Using PBE in GPAW 26.7.0, we looked for the biaxial strain in the (100) plane at which the density of NiPtSiGe (Pmn2_1) equals 10.033 g/cm³ to within 0.009 g/cm³. Runs are only possible at the following settings: 0, +0.8, +1.6 and +2.4 %.

The search begins at +1.6 %, where the value is 9.898 g/cm³. Our current value is too low. Physics points the way here: stretching a crystal usually lowers its density. Following that, we moved to 0 % and obtained 10.028 g/cm³. This lies within the tolerance of the target, so the search ends here, after two runs.